Calculations with VASP at the rSCAN level are used to find the pressure at which ScN (rock salt) has a change in volume per atom of -6.33 % ± 0.30 %. The permitted settings are 5, 10, 15 and 20 GPa. No other values can be requested.

A first calculation at 5 GPa gives -2.32 %.

10 GPa is run second. The first run used an extreme setting and gave too high a value, which leaves only settings on one side. The value for 10 GPa is -4.37 %.

From the last two points, a straight line predicts the target at about 14.8 GPa. Running at 15 GPa, the nearest available value, gives -6.24 %.

That lies within the tolerance, so no further runs are made.

The following table lists every run described above, in order of execution.

```
pressure (GPa),change in volume (%)
5,-2.32
10,-4.37
15,-6.24
```